# The elastic constant C12 across crystals that contain boron and the search for a target value

The task is to find, among 13 crystals that contain boron, a crystal whose elastic constant C12 is 108.06 GPa within 3.00 GPa. The calculations use PET-OMat-S in UPET 0.3.1. They are done one candidate at a time.

The volume per atom of every candidate is known from earlier calculations. Here they are.

```
candidate         volume per atom (Å³)
Al2BAsP2 (I-4m2)                18.349
ScFe3B2 (P6/mmm)                10.588
Ca2VBO6 (R3)                    11.957
HfB (rock salt)                 14.060
B4AsPN2 (R3m)                    9.332
Al3GaB2P6 (P31m)                17.523
GaBP2 (R3m)                     16.056
AlPd6BBi (P-6)                  15.354
LiSnBO4 (I-4)                   11.516
La3InB (Pm-3m)                  30.304
VZn2BO6 (R3)                    10.043
Hf6Sn2B (P-62m)                 20.214
GaIn2BSb4 (R3m)                 30.165
```

Earlier results for crystals that contain boron show a trend. Those with a larger volume per atom mostly have a lower elastic constant C12. We use this to guide the choice.

We start with GaIn2BSb4. The result is 32.39 GPa.

The result is too low. Al2BAsP2 has a smaller volume per atom, namely 18.349 Å³. It comes out at 36.29 GPa.

The last result is too low. So the next candidate has a smaller volume per atom: VZn2BO6, at 10.043 Å³. It gives 109.36 GPa.

This crystal is the one sought. The search took three runs.